The task is to find which of 12 films that contain gallium has an electron affinity of 4.94 eV, give or take 0.06 eV. Each candidate is calculated in turn with r2SCAN, using the unnamed plane-wave code. These calculations start from structures that had already been relaxed, using PBEsol rather than the method applied here.

Previous calculations have established the band gap of every candidate. These values are collected in the following table.

| candidate | crystal structure | film | band gap (eV) |
|---|---|---|---|
| GaIn2As3(11-20) | P3m1 | 8.4 Å | 1.3 |
| GaN(10-10) | wurtzite | 11.0 Å | 2.0 |
| Ga4InAs5(11-20) | R3m | 4.1 Å | 1.8 |
| AlGa2BAs4(11-20) | P3m1 | 7.7 Å | 1.4 |
| AlGa4P2N3(11-20) | R3m | 3.4 Å | 2.7 |
| Ga5InP6(010) | Cm | 5.8 Å | 0.6 |
| ScGaO3(11-20) | R3c | 7.7 Å | 3.5 |
| AlGaIn2Sb4(11-20) | P3m1 | 11.2 Å | 1.1 |
| Ga2AsP(110) | I-42d | 5.9 Å | 0.5 |
| AlGa4InAs2P4(010) | Cm | 5.9 Å | 0.4 |
| Al2GaInP4(11-20) | R3m | 5.9 Å | 0.8 |
| MgGaInO4(11-20) | R3m | 8.4 Å | 2.4 |

Previous results for films that contain gallium point to a pattern. Those with a larger band gap tend to have a smaller electron affinity, and this pattern steers the search.

First in line is Ga5InP6(010), with a result of 5.07 eV.

The last result lies above the target, which calls for a larger band gap. The candidate Al2GaInP4(11-20), at 0.8 eV, yields 4.95 eV.

The value now falls within the accepted range around the target, so this is the crystal the search was after.